### Finding the biaxial strain in the (001) plane that gives KTcO4 (I4_1/a) a target strain normal to the plane

Using VASP 6.6.1 at the PBEsol level, we search for the biaxial strain in the (001) plane that brings the strain normal to the plane of KTcO4 (I4_1/a) to 0.723 % within 0.100 %. Within this study, simulations are restricted to -1.6, -0.8, +0.8 and +1.6 %.

Initially, at +1.6 %, the value is -1.421 %.
Physical reasoning sets the next step: a crystal that is stretched in a plane usually gets thinner across it. As the value is too low, the search continues at +0.8 % and obtains -0.697 %.
Linear estimation from the last two points suggests about -0.77 %, so -0.8 % is run next, yielding 0.717 %.
This lies within the tolerance of the target, so the search ends after three runs.